Calculations with r2SCAN in VASP are used to find out at which biaxial strain in the (001) plane the volume per atom of CrMoO6 (Amm2) equals 14.33 Å³, within 0.01 Å³. Only the following settings are available for runs: -1.5, -0.75, 0, +0.75 and +1.5 %.

Starting at +0.75 %, we find 14.24 Å³.
Our current result is too low. We know that stretching a crystal usually gives it more volume, and this tells us to move to +1.5 %. There the value is 14.33 Å³.
This result is close enough to the target of 14.33 Å³, and we stop here after two runs.